Here the task is to tune the pressure until the density of CdS (zinc blende) is 4.88 g/cm³, within 0.03 g/cm³. The runs are done with r2SCAN in GPAW. In this exercise, calculations are limited to 0, 2, 4 and 8 GPa.

The calculation at 0 GPa comes out at 4.74 g/cm³. At this point the result is too low, and pressure raises the density. The search therefore continues with 4 GPa, which yields 5.02 g/cm³. The linear estimate from the last two runs is about 2.0 GPa. Of the available settings, 2 GPa is nearest. It gives 4.89 g/cm³. That is close enough to the target of 4.88 g/cm³, and we stop after three runs.

The table gives the complete set of runs described above, from first to last.

```
pressure (GPa)  density (g/cm³)
0                          4.74
4                          5.02
2                          4.89
```